### Reaching a wanted transverse strain in CrCdSe2 (R3m): a scan of the strain along [11-20] under uniaxial stress

Calculations with PBEsol in VASP are used to find the strain along [11-20] under uniaxial stress at which CrCdSe2 (R3m) has a transverse strain of 0.78 %, to within 0.08 %. At settings other than -2, -1, +1 and +2 %, no runs could be done.

We start at +1 %, which gives -0.43 %. Up to this point the value was too low. It is known that a crystal that is stretched in one direction usually shrinks across it, so the search moved to -2 % and obtained 0.83 %. The run at -2 % gives 0.83 %, which meets the target of 0.78 %. In total, two runs were needed.